At which biaxial strain in the (0001) plane does the density of ZnHgS2 (P3m1) come to 6.211 g/cm³, within 0.020 g/cm³? We answer this with PBEsol calculations in GPAW. The settings we can compute are limited to -3.6, -2.4, -1.2 and 0 %.

The starting point is 0 %, with a result of 6.173 g/cm³.

So far the result is too low. We know that stretching a crystal usually lowers its density, and that points the search toward -1.2 %. The run with -1.2 % gave 6.267 g/cm³. Between -1.2 % and 0 % the result crosses the target of 6.211 g/cm³, but there is no setting between them to try, and neither result is within the tolerance. The best we have is 0 %, at 6.173 g/cm³. A linear estimate puts the crossing near -0.5 %.